The question here is at which pressure the density of states near the Fermi level of La2TiCoO6 (Fm-3m) reaches 0.507 states/eV per atom, to within 0.010 states/eV per atom. We answer it with TPSS calculations in VASP. The structures themselves come from an earlier relaxation with r2SCAN, not from the method used for the properties. Runs were not possible at arbitrary settings. We could use 0, 4, 8 and 16 GPa and no others.

We begin at 4 GPa and obtain 0.231 states/eV per atom. We are below the target. To learn which way to go, we need a second run, and at 8 GPa it gives 0.227 states/eV per atom. The change went in the wrong direction, so the next run is at 0 GPa, on the opposite side, giving 0.511 states/eV per atom. The result at 0 GPa, 0.511 states/eV per atom, is within the tolerance, so we stop here. To reach 0.507 states/eV per atom exactly, one would need about 0.06 GPa, as interpolation between the runs shows.